The task is to find which of 13 crystals that contain sodium has a formation energy of -2.946 eV/atom, within 0.090 eV/atom. The formation energy is calculated for one candidate at a time with PBEsol in Quantum ESPRESSO. The table below lists the volume per atom of the candidates, taken from previous calculations.

| candidate | volume per atom (Å³) |
|---|---|
| NaSn5 (P-42_1m) | 28.87 |
| NaSr2ClO6 (Fm-3m) | 11.53 |
| Na4TeSeO6 (P3) | 14.78 |
| NaLiSe (P4/nmm) | 19.71 |
| NaInF2 (R-3m) | 15.15 |
| Na2SnAs2S6 (P-3) | 22.32 |
| NaFeAs (P4/nmm) | 17.15 |
| NaAg2Sb (Heusler) | 19.99 |
| BaNaHfBiO6 (F-43m) | 14.19 |
| NaScSi2O6 (C2/c) | 11.37 |
| Na4Au2CS (Amm2) | 19.33 |
| NaAgI2O6 (Pc) | 16.52 |
| NaHg (Cmcm) | 24.64 |

The choice is guided by a trend seen in earlier results for crystals that contain sodium: where the volume per atom is larger, the formation energy is mostly higher as well.

The first calculation, for NaLiSe, yielded -1.168 eV/atom. The result exceeds the target. The next candidate is therefore NaScSi2O6, whose volume per atom is smaller at 11.37 Å³. Its result was -2.986 eV/atom. The result matches the target of -2.946 eV/atom, so this is the crystal that was looked for. The search took two runs.